**Crystals that contain sulfur: screening by density**

Using PBE in VASP 6.6.1, candidates from 14 crystals that contain sulfur are calculated one after the other until one has a density within 0.20 g/cm³ of 3.68 g/cm³.

Candidates and their known mean atomic mass:

\begin{tabular}{lrr}
\hline
candidate & structure & mean atomic mass (u) \\
\hline
Li7S & R3m & 10.1 \\
SnS4 & P4/mmm & 49.4 \\
Sn2TeS3 & P4/mmm & 76.9 \\
MgBe2S3 & P4/mmm & 23.1 \\
Hf2SeS3 & P-3m1 & 88.7 \\
Mg3BeS & P-6m2 & 22.8 \\
GaHgS & P-6m2 & 100.8 \\
Mg2ZnS3 & P-4m2 & 35.0 \\
CaSi2S2 & I4/mmm & 32.1 \\
Mg3ZnS4 & C2/m & 33.3 \\
Zn2Be3Cd2Hg3S10 & P1 & 65.2 \\
HfTi2S4 & P-4m2 & 57.5 \\
Sb5S2 & I4/m & 96.1 \\
LiS3 & Pm-3n & 25.8 \\
\hline
\end{tabular}

Guiding the choice: in earlier results for crystals that contain sulfur, those with a higher mean atomic mass mostly had a higher density. GaHgS is calculated first and gives 7.32 g/cm³. The result lies above the target, so the search moves to a lower mean atomic mass. SnS4, at 49.4 u, gives 3.62 g/cm³. This is the crystal we were looking for, so the search stops here.